# Surface energy of films with (11-20) faces: search for a target value

The search looks among 12 films with (11-20) faces for one with a surface energy of 0.8 J/m², within 0.1 J/m². Candidates are calculated one by one with PBEsol in VASP 6.6.1. The table lists the mean nearest-neighbour distance of each candidate from earlier calculations.

| candidate | crystal structure | film | mean nearest-neighbour distance (Å) |
|---|---|---|---|
| GaInO3(11-20) | R3c | 5.3 Å | 1.96 |
| ZrHfSe4(11-20) | R-3m | 5.0 Å | 2.61 |
| AlGaO3(11-20) | R3m | 9.2 Å | 1.84 |
| NiCu3(11-20) | R-3m | 3.7 Å | 2.40 |
| GaInSbP(11-20) | R3m | 8.4 Å | 2.50 |
| GaBSbN(11-20) | R3m | 5.2 Å | 1.78 |
| Al2GaAsP2(11-20) | P3m1 | 3.9 Å | 2.31 |
| Mg3HgTe2S2(11-20) | P3m1 | 10.8 Å | 2.52 |
| TaNbN(11-20) | P3m1 | 7.8 Å | 2.08 |
| Al3Ga2SbAs4(11-20) | R3m | 6.1 Å | 2.47 |
| CoNiSi4(11-20) | R-3m | 5.7 Å | 2.29 |
| MnFeTe2(11-20) | P-3m1 | 4.1 Å | 2.59 |

For films with (11-20) faces, earlier results link the mean nearest-neighbour distance to the surface energy: where the mean nearest-neighbour distance is larger, the surface energy is mostly lower. The choice of candidates follows this.

The search starts with MnFeTe2(11-20), which gives 0.6 J/m². With the value too low, the next candidate is Mg3HgTe2S2(11-20), with a smaller mean nearest-neighbour distance (2.52 Å). It yields 0.3 J/m². Mg3HgTe2S2(11-20) goes against the rule of thumb and moves away from the target. Other factors than the mean nearest-neighbour distance play a part, and the search goes on. Since the value is below the target, Al2GaAsP2(11-20) is chosen for its smaller mean nearest-neighbour distance of 2.31 Å. Its result is 0.7 J/m². This is the crystal that was looked for, and the search ends.